We seek a crystal with a density of states near the Fermi level of 0.79 states/eV per atom, within 0.03 states/eV per atom, among 10 crystals of space group Pmm2 that contain carbon. Each candidate is calculated in turn with PBE, using the unnamed plane-wave code.

The starting point is the mean nearest-neighbour distance of each candidate, taken from earlier calculations. The table lists them.

```
candidate,mean nearest-neighbour distance (Å)
TaWCN,2.208
HfTaCN,2.269
ZrVSnC,2.229
SiGe4C3,2.069
Si2GeC,2.097
Nb2CN,2.244
SnC7,1.657
Si2SnC,2.114
SiGe2C,2.081
ZrNbCN,2.259
```

The choice among candidates rests on a trend seen earlier for crystals of space group Pmm2 that contain carbon. There, a higher density of states near the Fermi level mostly accompanies a larger mean nearest-neighbour distance.

First, SiGe4C3 is examined. Its density of states near the Fermi level is 0.15 states/eV per atom. The target lies above this value. The next crystal should have a larger mean nearest-neighbour distance, and ZrNbCN, at 2.259 Å, is chosen. Its result is 0.78 states/eV per atom. This crystal meets the target of 0.79 states/eV per atom within the tolerance. Two runs were needed in total.